## Selecting among crystals that contain oxygen by mean nearest-neighbour distance

Calculations with SevenNet-l3i5+D3(BJ) in SevenNet 0.13.0 determine the mean nearest-neighbour distance of 12 crystals that contain oxygen, one at a time, until one comes to 1.75 Å, within 0.02 Å. The table lists the known mean atomic mass of every candidate.

```
candidate	structure	mean atomic mass (u)
Sc2AsPO8	I-4m2	27.0
Ga2SiO5	Pnnm	30.9
Y2Hf2O7	Fd-3m	58.8
MgGeO3	C2/c	29.0
Ba2TiSnO6	Pmm2	53.7
Li2TaNbO6	C2	38.4
Na3AuO	Pm-3m	56.4
MgSc2PbO6	Imm2	41.7
CaTiO3	P4mm	27.2
CaTi2PbO6	P4mm	43.9
TiGe3O8	C2/m	32.8
Mg3ZnSi2Ge2O12	P1	26.6
```

Earlier results for crystals that contain oxygen show that those with a higher mean atomic mass mostly have a larger mean nearest-neighbour distance. This trend guided the choice of candidates.

For MgSc2PbO6, the first candidate, the mean nearest-neighbour distance comes out as 2.05 Å. With the value too high, the next candidate is Mg3ZnSi2Ge2O12, with a lower mean atomic mass (26.6 u). It yields 1.76 Å. This crystal meets the target of 1.75 Å, so the search stops here.